Search among crystals of space group P3m1 for a given density of states near the Fermi level

This entry records a search among 10 crystals of space group P3m1 for one with a density of states near the Fermi level of 0.57 states/eV per atom, to within 0.01 states/eV per atom. Candidates are calculated one after another using r2SCAN in the unnamed code. All calculations start from geometries relaxed with rVV10.

The following table gives the known mean atomic mass of each candidate.

```json
[
  {"candidate": "Mg2FeBr5Cl", "mean atomic mass (u)": 59.94},
  {"candidate": "AlBSbN", "mean atomic mass (u)": 43.39},
  {"candidate": "AlBAsN", "mean atomic mass (u)": 31.68},
  {"candidate": "ScGaGe2Te5", "mean atomic mass (u)": 99.77},
  {"candidate": "TaMoTe3S", "mean atomic mass (u)": 115.29},
  {"candidate": "Pt2Si3Sn2C3", "mean atomic mass (u)": 74.79},
  {"candidate": "Si4GeC3", "mean atomic mass (u)": 27.63},
  {"candidate": "Nb3GeSnC3", "mean atomic mass (u)": 63.26},
  {"candidate": "GaGe2SbTe5", "mean atomic mass (u)": 108.30},
  {"candidate": "AlBPN", "mean atomic mass (u)": 20.69}
]
```

In earlier work on crystals of space group P3m1, crystals with a higher mean atomic mass have mostly shown a higher density of states near the Fermi level. The next candidate is chosen with this in mind. For GaGe2SbTe5, the first candidate, the calculation gave 0.26 states/eV per atom. Too low. Following the rule of thumb, TaMoTe3S was chosen next for its higher mean atomic mass of 115.29 u, and it gave 0.57 states/eV per atom. The result matches the target of 0.57 states/eV per atom, so this is the crystal that was looked for. The search took two runs.